For Bi8Se3S (P3m1), at which strain along [0001] under uniaxial stress does the volume per atom come to 31.63 Å³ within 0.02 Å³? This is settled by PBE calculations in VASP 6.6.1. For reference, the available settings are 0, +0.8, +1.6 and +2.4 %, and no others.

At 0 % the calculation returns 31.42 Å³. +1.6 % was chosen next because stretching a crystal usually gives it more volume and the last value was too low. It comes out at 31.64 Å³. Inside the tolerance, so no further runs are needed. Two runs in all. Between the runs, an interpolation puts the exact value of 31.63 Å³ at about +1.527 %.